## Which of the crystals of space group R3m has the wanted effective hole mass?

The question here is which of 12 crystals of space group R3m reaches an effective hole mass of 0.218 mₑ, give or take 0.010 mₑ. We calculated the effective hole mass one candidate at a time, using TPSS in VASP 6.6.1. The structures we used were relaxed beforehand with a different method, PBEsol.

The table below lists the minimum direct gap of each candidate, taken from earlier calculations.

```
candidate     minimum direct gap (eV)
InBSbP                           0.67
Si6Ge                            1.47
Si3Sn2C5                         1.90
Al7SbAs5P                        0.98
Mg3Hg2SeS4                       0.40
Cd5Te4Se                         0.64
Al3In2P5                         1.77
MgZn2In2O6                       1.04
Mg3Cd2Te2Se3                     0.78
Cd4Te3Se                         0.60
Pb4Te3Se                         1.02
Zn4Te3Se                         0.89
```

Previous results for crystals of space group R3m suggest that the minimum direct gap and the effective hole mass tend to rise together: a larger minimum direct gap mostly means a larger effective hole mass. We let this guide our choice.

The first candidate is Al3In2P5, and its effective hole mass comes out as 0.327 mₑ. This is too high, so next we tried a crystal with a smaller minimum direct gap: Si6Ge, whose minimum direct gap is 1.47 eV. It gives 0.223 mₑ. So this is the crystal we were looking for.